Using r2SCAN in the unnamed plane-wave code, we look for the strain along [001] under uniaxial stress at which TiNb2WO8 (Cm) has a density of 6.011 g/cm³, give or take 0.005 g/cm³. We can only run the calculation at -1.5, -0.75, 0, +0.75 and +1.5 %.

To begin with, we calculate at 0 % and get 5.961 g/cm³. So far the result is too low. We know that stretching a crystal usually lowers its density, and that points the search toward -1.5 %. The run with -1.5 % gave 6.011 g/cm³. This meets the target of 6.011 g/cm³ within the tolerance, so no further runs are needed.